Searching among crystals that contain caesium for a set value of Debye temperature

The question is which of 15 crystals that contain caesium has a Debye temperature of 217.7 K, within 4.0 K. The Debye temperature is calculated one candidate at a time with PET-OMAD-S in UPET 0.3.1. The known mean atomic mass of each candidate is given in the following table.

| candidate | structure | mean atomic mass (u) |
|---|---|---|
| CsK5S6 | Amm2 | 43.40 |
| CsYTe2 | R-3m | 119.25 |
| CsCaH3 | cubic perovskite | 35.20 |
| Cs2CdPbBr6 | P4/mmm | 106.49 |
| Cs2HgO2 | I4/mmm | 99.68 |
| CsGeI3 | R3m | 117.25 |
| CsKPdCl4 | Imma | 60.03 |
| CsK3Br4 | Pm-3m | 71.23 |
| Cs2RbI3 | P-3m1 | 122.00 |
| CsHgIBr2 | P4/mmm | 124.04 |
| CsSnICl2 | P4/mmm | 89.88 |
| CsLaSe2 | R-3m | 107.44 |
| CsSnP | P6_3mc | 94.20 |
| Cs5KS6 | Amm2 | 74.67 |
| CsCl | rock salt | 84.18 |

Earlier results for crystals that contain caesium show that those with a higher mean atomic mass mostly have a lower Debye temperature. This trend guides the choice of candidates. Candidate one is CsHgIBr2. Its calculated Debye temperature is 140.3 K. The target is higher than this result. A candidate with a lower mean atomic mass is therefore chosen. Cs5KS6, at 74.67 u, gives 141.8 K. This is too low. A crystal with a lower mean atomic mass is next: CsCaH3, with 35.20 u. It gives 327.5 K. A straight line through the last two results puts the target at a mean atomic mass of about 58.54 u. Of the crystals left, CsKPdCl4 comes nearest with 60.03 u, and it gives 157.7 K. From a linear estimate through the last two points, the target lies at a mean atomic mass of about 51.26 u. CsK5S6, at 43.40 u, comes closest and returns 217.0 K. This is the crystal that was looked for. No further candidates need to be checked.